# Which thickness of a film with (001) faces gives the wanted mean nearest-neighbour distance for Ga2O3 (C2/m)

This search looks for the thickness of a film with (001) faces that gives Ga2O3 (C2/m) a mean nearest-neighbour distance of 1.8792 Å. The tolerance is 0.0010 Å. Each run uses PBE in Quantum ESPRESSO 7.5. The search is limited to 5.7, 11.4, 17.1 and 22.9 Å. Runs cannot be made at any other setting.

The opening run uses 5.7 Å. It yields 1.8533 Å. Run one sat at the edge of the available settings. It came out too low. The remaining candidates all lie on one side. Next is 17.1 Å. Its value is 1.8754 Å.

The target is still ahead in the same direction. The next setting is 22.9 Å. It yields 1.8788 Å. With 1.8788 Å at 22.9 Å, the target of 1.8792 Å is reached. That took three runs.

All runs are collected below. The order is the order of calculation.

\begin{tabular}{lr}
\hline
thickness (Å) & mean nearest-neighbour distance (Å) \\
\hline
5.7 & 1.8533 \\
17.1 & 1.8754 \\
22.9 & 1.8788 \\
\hline
\end{tabular}